**Which pressure gives WMoO6 (P4/mmm) the wanted minimum direct gap**

The goal is to find the pressure at which the minimum direct gap of WMoO6 (P4/mmm) comes to 0.63 eV, give or take 0.01 eV. The tool for this is r2SCAN, run in GPAW 26.7.0. The calculations could be run only at 0, 4, 8 and 16 GPa.

A first run at 8 GPa returns 0.60 eV. The value is too low. One run cannot tell us the direction, so we try 16 GPa next. The result is 0.64 eV.

This meets the target closely enough, and the search ends. An exact 0.63 eV would lie at about 14.00 GPa, if we interpolate between the runs.